Matching a desired density of states near the Fermi level within a set of crystals of the Cu3Au type

The question here is which of 10 crystals of the Cu3Au type has a density of states near the Fermi level of 0.74 states/eV per atom, within 0.02 states/eV per atom. The density of states near the Fermi level is calculated one candidate at a time with PBE in VASP 6.6.1. The crystal structures used here had been relaxed beforehand with PBEsol. Known values of the mean atomic mass for the candidates are collected in this table.

\begin{tabular}{lr}
\hline
candidate & mean atomic mass (u) \\
\hline
NbCo3 & 67.4 \\
Sc3In & 62.4 \\
MnPt3 & 160.0 \\
TiZn3 & 61.0 \\
GaFe3 & 59.3 \\
Al3Co & 35.0 \\
FeNi3 & 58.0 \\
ScIr3 & 155.4 \\
AlFe3 & 48.6 \\
Co3Mo & 68.2 \\
\hline
\end{tabular}

Earlier results for crystals of the Cu3Au type show that those with a higher mean atomic mass mostly have a higher density of states near the Fermi level. This guides the choice of the next candidate.

We start with TiZn3, which gives 0.77 states/eV per atom. That is above the target, so we choose FeNi3, whose mean atomic mass of 58.0 u is lower. It gives 0.75 states/eV per atom. The search is complete after two runs, with this crystal as the result.